The question is which pressure gives AlCo (CsCl type) a linear thermal expansion coefficient at 300 K of 8.16 ×10⁻⁶/K, within a tolerance of 0.09 ×10⁻⁶/K. Each step is a calculation with PET-OMAD-S, carried out in UPET 0.3.1. Because runs can only be performed at 0, 3, 6, 9 and 12 GPa, the question comes down to choosing among these settings.

The first run, at 0 GPa, gives 9.53 ×10⁻⁶/K.

The search began at the edge of the range, where the result turned out too high. That narrowed the options to settings on one side only, and the following run, with 6 GPa, gives 8.63 ×10⁻⁶/K.

A straight line through the last two runs reaches the target at about 9.1 GPa. The nearest available setting is 9 GPa, which gives 8.18 ×10⁻⁶/K.

That is within the tolerance, so the search ends there, after three runs.